## On the pressure at which ZnS (zinc blende) attains a prescribed minimum direct gap

At what pressure does the minimum direct gap of ZnS (zinc blende) come to 4.447 eV, within a tolerance of 0.030 eV? This is settled by calculations at the GLLB-SC level in GPAW 26.7.0. All structures had been relaxed beforehand at the PBEsol level. Calculations are, however, available only at 0, 3, 6, 9 and 12 GPa, so the answer must be drawn from these settings alone.

The first run, at 3 GPa, gives 3.965 eV. To learn how the value responds, a second calculation is carried out at 6 GPa, the first having come out too low. It yields 4.141 eV. On a linear estimate, the target should be met at approximately 11.2 GPa. The closest setting on offer is 12 GPa, and there the result is 4.442 eV. The result lies within the tolerance, so no further runs are needed.